# How a crystal with a target shear modulus is picked out from crystals of space group P2/m that contain oxygen

Among 10 crystals of space group P2/m that contain oxygen, the one with a shear modulus of 47.8 GPa is to be found, to within 2.0 GPa. The candidates are calculated one at a time in MACE with MACE-MPA-0.

From earlier calculations, the formation energy is already available for every candidate. These values are shown below.

| candidate | formation energy (eV/atom) |
|---|---|
| Hf3NbO8 | -3.42 |
| Li2GaInO4 | -1.94 |
| LiLaZrTiO6 | -3.17 |
| Ta3RhO8 | -2.46 |
| InAg7O4 | -0.23 |
| ZrHf3O8 | -3.65 |
| HfCd4SnO8 | -1.84 |
| SiGe3O8 | -2.02 |
| Cd4SiSnO8 | -1.61 |
| Mg2ZnGeO4 | -1.89 |

In earlier results for crystals of space group P2/m that contain oxygen, crystals with a higher formation energy mostly showed a lower shear modulus. Candidates are therefore picked with this trend in mind.

A value of 2.9 GPa is obtained for InAg7O4, the first candidate.

This result is too low, so a crystal with a lower formation energy is chosen next: Cd4SiSnO8, whose formation energy is -1.61 eV/atom. It gives 45.4 GPa.

A linear estimate from the last two results gives a formation energy of about -1.69 eV/atom for the target. Among those left, HfCd4SnO8 is nearest with -1.84 eV/atom. It gives 43.5 GPa.

The result for HfCd4SnO8 has moved away from the target, against the rule of thumb. So formation energy is not all that counts, and the search is continued. A lower formation energy should bring the value up, so Li2GaInO4 is chosen, with -1.94 eV/atom. Its result is 58.9 GPa.

The result lies above the target. For this reason Mg2ZnGeO4 is taken next, as its formation energy is higher (-1.89 eV/atom). A value of 47.1 GPa is obtained.

This result lies within the tolerance, and the search among the crystals is stopped here after five runs.